Which of the films with (111) faces reaches the target surface energy

The target is a surface energy of 0.60 J/m², within 0.10 J/m², among 9 films with (111) faces. We evaluate the candidates singly with PBEsol in VASP 6.6.1.

Each candidate already has a calculated mean nearest-neighbour distance, shown in the table.

```
candidate      crystal structure    film  mean nearest-neighbour distance (Å)
InAg3(111)            Cu3Au type   9.6 Å                                 2.90
MgZr3(111)            Cu3Au type   7.7 Å                                 3.03
NiAs2(111)              fluorite  16.7 Å                                 2.48
CaCd3(111)            Cu3Au type  10.5 Å                                 3.11
Cs2ZrI6(111)               Fm-3m  20.0 Å                                 3.10
Cs2SeBr6(111)              Fm-3m  18.5 Å                                 2.83
Nb(111)                      bcc  13.2 Å                                 2.72
In2Au(111)          antifluorite  15.1 Å                                 2.83
TaRu3(111)            Cu3Au type   4.5 Å                                 2.56
```

The search draws on earlier results for films with (111) faces, in which the surface energy is mostly lower where the mean nearest-neighbour distance is larger.

1. The search starts with TaRu3(111) and yields 2.60 J/m².
2. Too high. The next candidate, MgZr3(111), has a larger mean nearest-neighbour distance (3.03 Å) and yields 1.68 J/m².
3. The result exceeds the target. We therefore pick CaCd3(111), whose mean nearest-neighbour distance is larger at 3.11 Å, and obtain 0.57 J/m².

The search therefore ends with this crystal after three runs.